At which strain along [0001] under uniaxial stress does the band gap of SiC (P3m1) reach 1.848 eV, within 0.010 eV? We answer this with PBEsol calculations in GPAW 26.7.0. We can run the calculation only at 0, +1.5, +3 and +4.5 %.

We start the search at +1.5 %, which gives 1.794 eV. The value falls short of the target, and one point alone gives no direction. We therefore run at 0 % and find 1.853 eV. With 1.853 eV at 0 %, we reach the target. The search takes two runs in all.